A survey of crystals that contain germanium for a prescribed elastic constant C12

The search covers 14 crystals that contain germanium, of which one with an elastic constant C12 of 166.1 GPa, to within 5.0 GPa, is required. Each candidate is calculated individually with PET-MAD-S 1.6 in UPET. Previous calculations supply the following values of the volume per atom for the candidates.

| candidate | structure | volume per atom (Å³) |
|---|---|---|
| GeO2 | P4_2/mnm | 9.32 |
| WMoSi2Ge2 | P4mm | 14.15 |
| Si5Ge | P3m1 | 20.55 |
| VPdGe | P4/nmm | 14.74 |
| Si5Ge2C3 | R3m | 13.86 |
| RuGe2 | I4/mcm | 15.45 |
| SiGe3Sn2 | P3m1 | 26.38 |
| GeSn2S3 | P-3m1 | 23.07 |
| GeSn4C3 | P-43m | 18.83 |
| Si7Ge2Sn7 | P3m1 | 26.62 |
| Si6GeC3 | R3m | 13.93 |
| Ge3Pb | P3m1 | 27.61 |
| GeS | rock salt | 19.89 |
| HfSiGe2 | R3m | 24.76 |

The choice is guided by a trend in earlier results for crystals that contain germanium: those with a larger volume per atom mostly show a lower elastic constant C12. The first calculation, for Ge3Pb, gives an elastic constant C12 of 34.2 GPa. The result lies below the target. A candidate with a smaller volume per atom is therefore selected, namely Si5Ge2C3, at 13.86 Å³, and its calculation yields 55.6 GPa. Being too low, this value points to a crystal with a smaller volume per atom. GeO2, with 9.32 Å³, is calculated next and gives 164.3 GPa. With this value, the crystal meets the target of 166.1 GPa and the search is complete after three runs.